Adjusting biaxial strain in the (100) plane to reach a target volume per atom in LaNbSi2O8 (I-4m2)

This section reports on a search for the biaxial strain in the (100) plane at which LaNbSi2O8 (I-4m2) attains a volume per atom of 12.22 Å³, with a tolerance of 0.02 Å³. All runs use PBEsol in VASP. The available settings are limited to 0, +0.8, +1.6 and +2.4 %, and calculations at intermediate values are not possible.

The initial run was made at 0 % and produced 11.79 Å³.

It is established that stretching a crystal usually gives it more volume. Given that the value so far is too low, the next setting to examine is +0.8 %, and its result is 11.93 Å³.

On a straight-line estimate through the last two results, the target lies at about +2.46 %. The next run was therefore made at +2.4 %, the nearest possible setting, and gave 12.21 Å³.

This value agrees with the target of 12.22 Å³ within the tolerance, and the search ends here.

For reference, all runs reported so far are summarised in the table below, in order of execution.

| strain (%) | volume per atom (Å³) |
|---|---|
| 0 | 11.79 |
| 0.8 | 11.93 |
| 2.4 | 12.21 |